The question for Ge4TeSe2S (Pm) is at which biaxial strain in the (001) plane its minimum direct gap reaches 0.662 eV, within 0.006 eV. I am answering it with LDA calculations in Quantum ESPRESSO. Before these calculations, the structures had been relaxed with rev-vdW-DF2. I can only run calculations at the following settings: -1, 0, +1 and +2 %.

At +2 % I get 0.723 eV.

Since the first value, taken at one end of the available settings, was too high, the remaining candidates all lie on a single side. Next comes 0 %, and it gives 0.665 eV.

That is close enough to the target of 0.662 eV, and the search ends here.